Calculations with rev-vdW-DF2, performed in VASP, are used to find the biaxial strain in the (001) plane that brings the volume per atom of GeSnO2 (P4/nmm) to 15.845 Å³ within 0.030 Å³. Only the settings -0.8, 0, +0.8 and +1.6 % could be sampled in the runs.

A first run at +0.8 % gives 16.216 Å³.

Because stretching a crystal usually gives it more volume, and the current value is too high, the search was moved to −0.8 %. There, 15.855 Å³ was obtained. This is within the tolerance of the target, 15.845 Å³, and the search was ended after two runs.